This memo describes a search for the biaxial strain in its plane at which MoSeS (single layer) has a minimum direct gap of 1.52 eV, with a tolerance of 0.03 eV. The calculations use LAK in VASP. All crystal structures had been relaxed with r2SCAN before the present calculations were made. Only the following settings can be evaluated: 0, +1.5, +3 and +6 %.

The search begins at 0 %, which gives 1.68 eV.
With the first run at the limit of the range giving too high a value, the remaining settings all lie on one side of it. Of these, +3 % is taken next. The result is 1.38 eV.
A linear estimate from the last two runs places the target near +1.6 %. The run is therefore made at +1.5 %, the closest available setting, and gives 1.52 eV.
The result agrees with the target of 1.52 eV within the tolerance, so no further runs are needed.